RuMoCN (P-6m2): vary pressure until the lattice parameter c is 11.2247 Å (tolerance 0.0030 Å). Calculated with MACE-MPA-0 using MACE. Runs are available only at 0, 2, 4 and 6 GPa.

At 0 GPa: 11.2749 Å. The result is too high, and pressure usually shortens the lattice parameters. That points to 2 GPa, which was run next and gives 11.2582 Å.

Estimate by straight line: 6.0 GPa. Next run at 6 GPa: 11.2244 Å. The result is close enough to 11.2247 Å. Search ends.